Candidates: 11 films that contain mercury. Wanted: an ionisation energy of 5.397 eV, tolerance 0.020 eV. The ionisation energy is computed candidate by candidate with r2SCAN in VASP 6.6.1. The mean nearest-neighbour distance of each candidate is known from earlier calculations. The table below lists them.

```
candidate        crystal structure    film  mean nearest-neighbour distance (Å)
ZnBeHgTe3(010)                  Cm   8.5 Å                                 2.51
Cu2HgI4(101)                 I-42m   5.4 Å                                 2.55
ZnHg2Te3(010)                 Imm2  20.6 Å                                 2.71
MgHgTe2(11-20)                 R3m   6.9 Å                                 2.77
MgCdHgTe3(010)                Imm2   9.2 Å                                 2.77
Hg2TeS(11-20)                  R3m   6.6 Å                                 2.59
CdHgTeS(11-20)                 R3m   4.4 Å                                 2.56
HgS(110)               zinc blende  16.7 Å                                 2.50
KHgSe(001)                    C2/m  14.5 Å                                 2.94
ZnHgS2(11-20)                  R3m   5.9 Å                                 2.33
ZnHg4Te5(11-20)                R3m   4.5 Å                                 2.71
```

The search relies on earlier results for films that contain mercury. In these, the ionisation energy is mostly lower where the mean nearest-neighbour distance is larger. ZnHg2Te3(010) is calculated first. It gives 5.158 eV. That is too low. Next comes a crystal with a smaller mean nearest-neighbour distance: Hg2TeS(11-20), at 2.59 Å. It gives 5.416 eV. This crystal fits. The search is complete after two runs.